# Finding a crystal with a given minimum direct gap among crystals of space group R-3

Among 10 crystals of space group R-3, we looked for a minimum direct gap of 1.395 eV, within 0.060 eV. The minimum direct gap was computed with rev-vdW-DF2 in Quantum ESPRESSO for one candidate at a time.

We list below the volume per atom of each candidate. The values come from earlier calculations.

```
candidate,volume per atom (Å³)
Se,26.43
GeSiO3,12.37
SbI3,41.60
S,22.52
CdSnP2S6,23.17
InGeTe3,31.79
CdPSe3,24.95
GeBiTe3,33.53
PbPTe3,32.88
AgBiP2Se6,25.73
```

For crystals of space group R-3, earlier results show that the minimum direct gap is mostly smaller where the volume per atom is larger. The search made use of this.

For AgBiP2Se6, the first candidate, the minimum direct gap is 1.206 eV.

The result falls short of the target. CdPSe3, with its smaller volume per atom of 24.95 Å³, gives 1.247 eV.

The value is too low. The next candidate, CdSnP2S6, has a smaller volume per atom of 23.17 Å³ and gives 1.396 eV.

This crystal meets the target of 1.395 eV, and the search ends.